Finding a crystal with a chosen band gap among crystals that contain hafnium

Among 10 crystals that contain hafnium, we search for one whose band gap is 2.80 eV within 0.20 eV. The candidates are calculated one by one with LAK, using VASP.

We start from results that are already available. Earlier calculations give the following values of formation energy for the candidates.

| candidate | structure | formation energy (eV/atom) |
|---|---|---|
| BaSrHf2O6 | P4/mmm | -3.7515 |
| SrHfS3 | cubic perovskite | -1.9716 |
| HfTaSi2 | Pmmm | -0.2297 |
| Zr4HfN5 | I4/m | -1.8285 |
| Hf2SiGeO8 | I-4m2 | -3.2406 |
| HfSnO4 | I4_1/amd | -2.7181 |
| SrHfO3 | cubic perovskite | -3.7405 |
| HfNbB4 | P6/mmm | -0.8640 |
| HfRhSi | P-62m | -1.0391 |
| ZrHfGe2 | P4/mmm | -0.6191 |

In crystals that contain hafnium, as earlier results show, the band gap mostly decreases as the formation energy becomes higher. This served as our guide in the search. The first candidate is ZrHfGe2, and its band gap comes out as 0.00 eV. Since the value is too low, the next choice is HfSnO4 (I4_1/amd), with a lower formation energy of -2.7181 eV/atom. Its result is 3.27 eV. To bring the value down, we take SrHfS3, which has a higher formation energy (-1.9716 eV/atom). This gives 1.28 eV. The search is stopped at this point. Taken together, the results and the search rule place the formation energy of the wanted crystal between -2.7181 eV/atom and -1.9716 eV/atom, with 2.80 eV as the aim. No untried candidate has a formation energy inside that interval. The nearest value we obtained was 3.27 eV, for HfSnO4 (I4_1/amd).